### Setting the lattice parameter a of ZnTe (zinc blende): a search over share of Zn replaced by Mg

The question is which share of Zn replaced by Mg brings the lattice parameter a of ZnTe (zinc blende) to 6.339 Å, within 0.020 Å. Calculations with PBE+D3 in SIESTA 5.4.2 answer it. Runs are available only at 0, 25, 50, 75 and 100 %.

The first run, at 0 %, gives 6.164 Å. The first run used the setting at one end of the range, and its value came out too low. That leaves only the settings on one side, so 50 % is tried next. It gives 6.311 Å. Not far enough yet. Continuing in the same direction to 75 %: 6.389 Å. No setting meets the tolerance. The target 6.339 Å lies between the results of the neighbouring settings 50 % and 75 %, but neither is close enough. The closest is 50 %, at 6.311 Å. Linear interpolation between the two reaches the target at about 59 %.